Finding a crystal with a target effective hole mass among crystals that contain magnesium

The task is to pick, from 10 crystals that contain magnesium, a crystal whose effective hole mass is 0.72 mₑ, within 0.03 mₑ. The effective hole mass is computed with PBEsol in Quantum ESPRESSO, one candidate after another.

Earlier calculations give the band gap for every candidate, listed below.

```
candidate          structure  band gap (eV)
MgZn4O5               P6_3mc           1.03
MgMnCd2S4                 Pm           0.88
Mg4HfTiS8             P222_1           1.02
Mg6As3P                 R-3m           0.60
Mg3Zn3W2N8                Pm           2.97
BaMg2As2               P-3m1           1.03
Mg2ZnO3                P-3m1           3.09
KMgH3       cubic perovskite           2.38
Mg3CdH5F3               Amm2           2.56
CaMg2Bi2               P-3m1           0.49
```

To choose the next candidate, it helps that for crystals that contain magnesium a larger band gap has mostly gone with a larger effective hole mass in earlier results. First up is Mg6As3P, and its effective hole mass is 0.48 mₑ. Too low, so the next choice is MgZn4O5, whose band gap is larger at 1.03 eV. The result is 0.84 mₑ. The linear estimate from the last two results is a band gap of roughly 0.89 eV. MgMnCd2S4, with 0.88 eV, is the closest of those left, and its result is 0.50 mₑ. That falls short, so the next candidate is Mg4HfTiS8, with a larger band gap of 1.02 eV. Its result is 0.72 mₑ. With this result the crystal counts as a match for 0.72 mₑ, and no further candidates need to be checked.